Target: formation energy of -1.496 eV/atom (tolerance 0.060 eV/atom). Candidates: 11 crystals that contain selenium. Method: r2SCAN, VASP 6.6.1, one candidate per run.

The candidates and their known mean atomic mass:

```
candidate,structure,mean atomic mass (u)
Ag2HgSnSe2S2,Cm,94.64
In2Se3,R-3m,93.31
K5CuSe3,P-62m,55.11
Cd5HgSe3S3,P3m1,91.31
Li6SeS2,I4/mmm,20.53
MgHg3Se4,Pm,117.74
Pr2SeO2,P-3m1,78.56
Au3BiSe4,C2/m,139.47
Zn2Cd4Se3S3,P-3m1,76.12
Zn2SnTe2Se,P-3m1,97.27
Mg2InCuSe4,P1,67.86
```

Earlier results for crystals that contain selenium show that those with a higher mean atomic mass mostly have a higher formation energy. This guides the choice of candidates. K5CuSe3 is calculated first. Result: -1.014 eV/atom. The value is too high. Li6SeS2, whose mean atomic mass is lower at 20.53 u, is calculated next and gives -1.509 eV/atom. This crystal is the one that was looked for.